# Selecting among crystals that contain copper by longitudinal speed of sound

Which of 11 crystals that contain copper has a longitudinal speed of sound of 4.83 km/s, within 0.10 km/s? The longitudinal speed of sound is calculated with PET-OMat-S+D3(BJ) in UPET, one candidate at a time.

The volume per atom of every candidate is already known from earlier calculations. The table lists these values.

```
candidate         structure  volume per atom (Å³)
In4CuAgAs2Te4          C222                  30.5
CuInS2                P-4m2                  20.9
K3Cr2CuO8             P-3m1                  14.6
Cu2HgSiTe4             Ama2                  27.5
CuSi2P3                Imm2                  17.5
TaCu3SeS3               R3m                  20.1
ScInCu2O4              R-3m                  13.3
GaInCu2O4              R-3m                  12.5
In2CuAsTe2            I-4m2                  29.4
Cu2S           antifluorite                  13.6
AlInCu2O4              R-3m                  11.9
```

Guide for the search: in earlier results for crystals that contain copper, a larger volume per atom mostly came with a lower longitudinal speed of sound.

For the first candidate, Cu2HgSiTe4, the result is 3.49 km/s.

The value falls short of the target. A crystal with a smaller volume per atom is next, TaCu3SeS3 with 20.1 Å³, and it gives 3.79 km/s.

Too low, so we move to a smaller volume per atom. For Cu2S, with 13.6 Å³, the result is 5.04 km/s.

A straight line through the last two results puts the target at a volume per atom of about 14.7 Å³. Of the remaining candidates, K3Cr2CuO8 comes nearest, at 14.6 Å³, and gives 4.85 km/s.

That meets the tolerance. The search ends here after four runs.